This memo reports a search for the biaxial strain in the (10-10) plane at which TiS (NiAs type) has a mean nearest-neighbour distance of 2.4761 Å, to within 0.0020 Å. All runs use r2SCAN in the unnamed plane-wave code. Runs are available only at -2.4, -1.6, -0.8 and 0 %.

At -0.8 %, the starting point, the result is 2.4654 Å.
Current result: too low. It is known that stretching a crystal usually moves its atoms apart. That points to 0 %, which gives 2.4760 Å.
That is within tolerance of the target, so the search stops here.